## A chosen minimum direct gap for K5AgS3 (P-62m), reached by varying the biaxial strain in the (0001) plane

At which biaxial strain in the (0001) plane does the minimum direct gap of K5AgS3 (P-62m) reach 1.19 eV, within 0.01 eV? Calculations with PBEsol in Quantum ESPRESSO should answer this. Keep in mind that runs are restricted to -3, -1.5, 0, +1.5 and +3 %.

The search begins at 0 %, with a result of 1.23 eV. The value is above the target. To see which way the setting acts, we try −3 % and get 1.30 eV.

Going by a straight line through the last two results, the target should be near +1.7 %. At +1.5 %, the nearest setting, we get 1.19 eV. That matches 1.19 eV within the tolerance, so no more runs are needed.

Below is a summary of the runs, in the sequence they were carried out.

| strain (%) | minimum direct gap (eV) |
|---|---|
| 0 | 1.23 |
| −3 | 1.30 |
| 1.5 | 1.19 |